For Si3GeO8 (Cmmm), the task is to find the strain along [010] under uniaxial stress at which the volume per atom equals 8.402 Å³ to within 0.008 Å³. The runs below are PET-OMat-S calculations done in UPET 0.3.1. The runs can only be made at the following settings: -2.25, -1.5, -0.75 and 0 %.

The search begins with a run at -2.25 %, which gives 8.295 Å³.

At this point the value is too low. It is known that stretching a crystal usually gives it more volume, so the search moves to -0.75 %. The result there is 8.398 Å³.

Since this is close enough to 8.402 Å³, the search is complete.